Which of 9 films that contain germanium has an electron affinity of 4.97 eV, within 0.06 eV? Candidates are calculated one at a time with PBE+D3 using VASP 6.6.1. The crystal structures were relaxed with PBE before these calculations. Previously calculated values of the band gap are shown below. Each row is one candidate.

| candidate | crystal structure | film | band gap (eV) |
|---|---|---|---|
| GeSnO4(001) | P2_1/c | 5.1 Å | 1.125 |
| CaGaGeH(11-20) | P3m1 | 10.4 Å | 0.526 |
| SiGeSn2(001) | C2/m | 15.0 Å, H-capped | 0.228 |
| Si4GeC3(010) | Cm | 8.1 Å | 0.537 |
| Si2GeC(11-20) | R3m | 3.6 Å | 0.880 |
| Si2GeN4(010) | P2_1/m | 7.5 Å | 0.896 |
| SiGeO4(010) | P2_1/c | 8.7 Å | 2.802 |
| SiGeN2O(010) | Cm | 7.5 Å | 1.528 |
| MgGeN2(11-20) | P3m1 | 9.7 Å | 0.704 |

The choice of candidate relies on earlier results for films that contain germanium. In those results, the electron affinity is mostly larger where the band gap is larger. For SiGeO4(010), the first candidate, the electron affinity is 5.59 eV. The value exceeds the target. The search moves to a smaller band gap. SiGeN2O(010) has 1.528 eV and gives 4.91 eV. This matches the target of 4.97 eV within the tolerance. The search ends with this crystal.